Which of 8 crystals of three elements has a minimum direct gap of 0.543 eV, within 0.050 eV? We calculate the minimum direct gap with MS1 in VASP 6.6.1, one candidate at a time. Note the two steps: the structures were relaxed with r2SCAN, and the properties were calculated afterwards with a different method. The following table shows the known mean atomic mass of each candidate.

```
candidate          mean atomic mass (u)
MgMoN2 (P6_3/mmc)                    37
HgGeS (P3m1)                        102
Cu2SiSe3 (Cc)                        65
Pb3Se2S (C2/m)                      135
V2ZnO6 (C2/m)                        29
GaTlSe2 (I4/mcm)                    108
Al7Sb6As (R3m)                       71
RuPSe (P2_1/c)                       70
```

In earlier results for crystals of three elements, the mean atomic mass and the minimum direct gap mostly move in opposite directions, so a higher mean atomic mass points to a smaller minimum direct gap. This guides the choice.

A first calculation for RuPSe gives 1.050 eV. Too high. The next choice is HgGeS, with a higher mean atomic mass of 102 u, and it yields 1.715 eV. The result for HgGeS moved away from the target, against the rule of thumb. So the mean atomic mass is not all that counts. The search goes on. Since the result is above the target, we look for a higher mean atomic mass. Pb3Se2S, at 135 u, gives 0.573 eV. Since this is close enough to 0.543 eV, we have found the crystal and stop here after three runs.